This search looks for the share of Al replaced by B at which the volume per atom of AlN (wurtzite) equals 9.6 Å³, to within 0.2 Å³. All runs are done with PBE in Quantum ESPRESSO 7.5. Only 0, 25, 50, 75 and 100 % are possible as settings for the runs.

The first run, at 75 %, gives 7.1 Å³. The value is too low. With only one run the direction is unknown, so the next run is at 50 %. It gives 8.3 Å³. Drawing a straight line through the last two results puts the target near 23 %. The next run is at 25 %, the nearest setting available, and gives 9.5 Å³. This is within the tolerance, and the search ends after three runs.